**Finding the shear strain between [001] and [010] at which YScInN3 (Cm) reaches the wanted band gap**

This report tracks a search for the shear strain between [001] and [010] that brings the band gap of YScInN3 (Cm) to 0.81 eV within 0.01 eV, using LDA in CP2K 2026.2. Relaxation of the structures was done earlier, with r2SCAN. Only the settings 0, +1.5, +3 and +4.5 % are available for runs.

Run 1 at 0 % gives 0.90 eV.

Result of the first run: too high, at the end of the range of settings. The search therefore continues on the one remaining side, with +3 %, which gives 0.84 eV.

A straight line through the last two runs reaches the target at about +4.5 %. The nearest available setting, +4.5 %, gives 0.80 eV.

The target, 0.81 eV, is met within tolerance. Search complete.

The runs described above are collected below in the order they were carried out.

| strain (%) | band gap (eV) |
|---|---|
| 0 | 0.90 |
| 3 | 0.84 |
| 4.5 | 0.80 |